The task is to find, among 10 crystals that contain oxygen, one with a density of 9.003 g/cm³ within 0.100 g/cm³. The density is calculated with PBEsol+D3(BJ) in GPAW, candidate by candidate.

The candidates and their known mean atomic masses are listed below.

| candidate | structure | mean atomic mass (u) |
|---|---|---|
| LiGaO2 | Cmmm | 27 |
| AlBiO3 | cubic perovskite | 57 |
| ZnSnO2 | I4mm | 54 |
| AlHO2 | Pnnm | 15 |
| LiAlO2 | P6_3/mmc | 16 |
| SiO2 | fluorite | 20 |
| MgZnO2 | P4/mmm | 30 |
| AlInO3 | R3c | 38 |
| Li2ZnGeO4 | C2/m | 27 |
| SrLiO2 | P4/mmm | 32 |

Among crystals that contain oxygen, a higher mean atomic mass has mostly gone with a higher density in earlier results, and the choice follows this. The first candidate is LiGaO2, with a density of 3.962 g/cm³. Since the value is too low, we pick AlBiO3, whose mean atomic mass is higher at 57 u. The result is 9.037 g/cm³. With the target, 9.003 g/cm³, met, this is the crystal sought. The search ends after two runs.